Setting the biaxial strain in the (001) plane to reach a chosen mean nearest-neighbour distance in CoSi2 (fluorite)

The aim is to find the biaxial strain in the (001) plane that gives CoSi2 (fluorite) a mean nearest-neighbour distance of 2.3211 Å, to within 0.0010 Å. We run calculations with rev-vdW-DF2 in CP2K to find it. Only the following settings are possible for the runs: -0.8, 0, +0.8 and +1.6 %.

We begin with a run at +1.6 %. It gives 2.3289 Å.

The result was too high, so the setting had to change. From physics, stretching a crystal usually moves its atoms apart. This points to +0.8 %, which gave 2.3231 Å.

The direction was right, but the step was too small. A run at -0.8 %, further along, gives 2.3136 Å.

The target falls between the runs at -0.8 % and +0.8 %. The next run is at 0 %, in between. It gives 2.3180 Å.

0 % and +0.8 % are neighbouring settings. Their results enclose the target of 2.3211 Å. Still, both miss the tolerance. The nearer result is for +0.8 %, at 2.3231 Å. A straight line between them meets the target at about +0.49 %.